Question: which biaxial strain in the (001) plane gives Si2GeO6 (C222) a volume per atom of 14.93 Å³, within 0.02 Å³? It is answered by runs with rigid-ion Morse in LAMMPS. Only the following settings are available: -1.6, -0.8, 0, +0.8 and +1.6 %.

Starting at +0.8 %, the result is 14.98 Å³.

Next step: −0.8 %, chosen because the value is too high and stretching a crystal usually gives it more volume. This run gives 14.80 Å³.

The straight line through the last two points meets the target near +0.36 %. Next, then, is 0 %, with 14.89 Å³.

The target of 14.93 Å³ lies between the results for 0 % and +0.8 %, which are neighbouring settings, but neither result is within the tolerance. The closest is 0 %, with 14.89 Å³. A straight line between the two results reaches the target at about +0.36 %.